# Thickness of a film with (100) faces as a means to set the ionisation energy of Al2GaAs3 (I-4m2)

We determine, with LDA in CP2K 2026.2, the thickness of a film with (100) faces at which Al2GaAs3 (I-4m2) attains an ionisation energy of 5.294 eV to within 0.001 eV. Structures were relaxed beforehand with PBEsol. The accessible settings are restricted to 4, 6, 8 and 10 Å.

Starting at 10 Å gives 5.246 eV. The opening run at an extreme setting came out too low, which leaves settings on one side only. At 8 Å, the value is 5.294 eV. This is within tolerance of the target, and no further runs are needed.